**Finding the pressure at which CuAu2Sn3 (R-3c) reaches a target lattice parameter c**

In this section I look for the pressure that brings the lattice parameter c of CuAu2Sn3 (R-3c) to 15.93 Å, within 0.01 Å, with calculations done in UPET at the PET-MAD-S 1.6 level. Only the settings 0, 1.5, 3 and 4.5 GPa were available for the runs.

I started with a run at 0 GPa, which gives 16.09 Å. Physics gives a clear hint here: pressure usually shortens the lattice parameters. With the value too high, the next setting to try was 1.5 GPa, and it produced 16.00 Å.

From a linear estimate based on the last two runs, the target should be reached at about 2.7 GPa. Running at the nearest available setting, 3 GPa, gives 15.92 Å. This value is sufficiently close to the target, and so no further runs were needed.